This section asks one question. What pressure gives La2V2O9 (C2/m) a lattice parameter a of 15.03 Å, within 0.02 Å? Runs with PBE in SIESTA settle it. The available settings are 0, 2.5, 5, 7.5 and 10 GPa. No others can be used.

First, a run at 0 GPa. It gives 15.17 Å. The value so far is too high. It is known that pressure usually shortens the lattice parameters. The next run therefore used 2.5 GPa and gave 15.02 Å. This matches the target within the tolerance, so the search ends after two runs. Between the runs, the value should equal 15.03 Å at about 2.33 GPa.